At what pressure does the lattice parameter a of TaNb3C4 (C2/m) reach 10.480 Å, within 0.004 Å? Calculations with PET-MAD-S 1.6 in UPET answer this question. Runs are possible at 0, 1.5, 3 and 4.5 GPa and at no other setting.

We begin at 0 GPa. The result is 10.529 Å. The value so far is too high. It is known that pressure usually shortens the lattice parameters. The next setting is therefore 3 GPa, on the side this points to. It gives 10.481 Å. This meets the target of 10.480 Å within the tolerance. The search stops after two runs.